The question is which of 9 crystals of three elements has a minimum direct gap of 3.36 eV, within 0.10 eV. We calculate the minimum direct gap for one candidate at a time, with PBE0 in VASP. Structural relaxation was done beforehand, with PBE+D3(BJ).

The following table gives the known mean atomic mass of the candidates.

```
candidate  structure  mean atomic mass (u)
LiInBr4         Cmmm                    74
Sb4Te5S           Pm                   116
WMo3Se8         Pmm2                    92
LiAlBr4         Cmmm                    59
VBiC2            R3m                    71
GaInTe2        P-6m2                   110
AlHO2           Pmmn                    15
LiScBr4         Cmmm                    62
LiGaBr4         Cmmm                    66
```

The choice is guided by earlier results for crystals of three elements. In those, crystals with a higher mean atomic mass mostly show a smaller minimum direct gap. We start with LiAlBr4 and obtain a minimum direct gap of 4.31 eV. The result is above the target. We therefore choose a candidate with a higher mean atomic mass, namely LiInBr4 (74 u), and obtain 3.38 eV. This crystal is therefore the one we were looking for, and the search ends after two runs.